We want the thickness of a hydrogen-capped film with (110) faces at which Si (diamond) has a band gap of 0.86 eV, give or take 0.02 eV. I used PBE in VASP 6.6.1 to find it. I can only run it at 5.8, 9.7, 13.6 and 17.4 Å.

The first run, at 9.7 Å, gives 1.08 eV. That lies above the target. A second run at 5.8 Å was needed to find the direction. It gives 1.51 eV. The last step moved the result away from the target. 13.6 Å, on the opposite side, gives 0.93 eV. The direction was right, the distance too short. The next run, at 17.4 Å, gives 0.87 eV. This is close enough to 0.86 eV. The search ends after four runs.